A target net spin moment per atom among films that contain iron

Among 9 films that contain iron, which one reaches a net spin moment per atom of 1.42 μB, within 0.05 μB? We calculate the net spin moment per atom with PBE in GPAW, candidate by candidate. Before these calculations, all structures had been relaxed with PBEsol. Earlier calculations give the density of states near the Fermi level of each candidate. The table lists these values.

```
candidate	crystal structure	film	DOS within 0.2 eV of the Fermi level (states/eV per atom)
FeRh(110)	–	8 Å, Fe at the surface	0.835
AlFeCo2(110)	Heusler	6.0 Å	0.778
MnGaFeBi(100)	Pmn2_1	4.1 Å	0.950
FeNi(11-20)	WC type	7.4 Å	1.041
FeCo3Pd2(11-20)	–	8 Å, Fe at the surface	1.063
MnAl2FeSn2(001)	P-4m2	6.0 Å	0.796
Fe6AuPt(111)	–	8 Å, Au at the surface	1.092
FeGe(001)	P2_13	9.2 Å	0.955
Fe3Pt(111)	Cu3Au type	10.6 Å	1.230
```

We know something from earlier results. In films that contain iron, the net spin moment per atom is mostly larger when the density of states near the Fermi level is higher. The search uses this.

1. The first candidate is Fe3Pt(111). Its net spin moment per atom comes out as 2.12 μB.
2. The last result is too high. So the next candidate has a lower density of states near the Fermi level: FeNi(11-20), at 1.041 states/eV per atom. It gives 1.69 μB.
3. The linear estimate from the last two results is a density of states near the Fermi level of about 0.922 states/eV per atom. Among the remaining candidates, MnGaFeBi(100) is nearest, with 0.950 states/eV per atom. The result is 1.40 μB.

The target was 1.42 μB. This crystal meets it, so the search stops here.